This search looks for the biaxial strain in the (0001) plane that gives HfWN2 (P-6) a mean nearest-neighbour distance of 2.111 Å, within 0.001 Å. All runs use PBE in VASP 6.6.1. The available settings are 0, +0.8, +1.6 and +2.4 %, and no others can be run.

Starting at 0 %, we get 2.101 Å.

The value so far is too low. Since stretching a crystal usually moves its atoms apart, the next setting to try is +0.8 %, and it gives 2.110 Å. The target of 2.111 Å is met within the tolerance, and the search ends here.